The search covers 10 films that contain selenium, with the goal of an ionisation energy of 4.44 eV to within 0.07 eV. Candidates are calculated one by one with PW91 as implemented in GPAW 26.7.0. Before these calculations, the structures had been relaxed with PBEsol.

The following table summarizes the band gap of the candidates, as obtained in earlier calculations.

| candidate | crystal structure | film | band gap (eV) |
|---|---|---|---|
| Bi2SeO2(101) | I4/mmm | 3.7 Å | 1.61 |
| Hf3Se2O4(101) | – | 9 Å, Se at the surface | 1.39 |
| Ti2SeO3(001) | – | 9 Å, Se at the surface | 1.66 |
| ZnCdSe2(11-20) | P3m1 | 8.3 Å | 1.79 |
| ZnHgSeS(11-20) | R3m | 6.1 Å | 1.36 |
| ZnCdHgSe3(11-20) | P3m1 | 6.3 Å | 1.30 |
| Pb2SeS(110) | P4/mmm | 12.0 Å | 0.94 |
| Be3Te2Se(110) | – | 12 Å, Se at the surface | 1.67 |
| PbSe(001) | rock salt | 9.2 Å | 0.69 |
| Te3Se2O10(001) | – | 9 Å, Se at the surface | 2.38 |

For films that contain selenium, earlier results show a general trend: where the band gap is larger, the ionisation energy is mostly higher. This trend guides the choice.

The calculation for Bi2SeO2(101), the first candidate, gives 4.83 eV. The value exceeds the target. The next choice is ZnHgSeS(11-20), which has a smaller band gap of 1.36 eV, and the calculation gives 5.69 eV. Here the rule of thumb fails: ZnHgSeS(11-20) moves the result away from the target. The band gap alone cannot predict the outcome, so the search proceeds. Because the last result is too high, the search moves to a crystal with a smaller band gap, namely PbSe(001) (0.69 eV). The result is 4.41 eV. Since this result is within the tolerance of the target value, the search among the candidates is complete.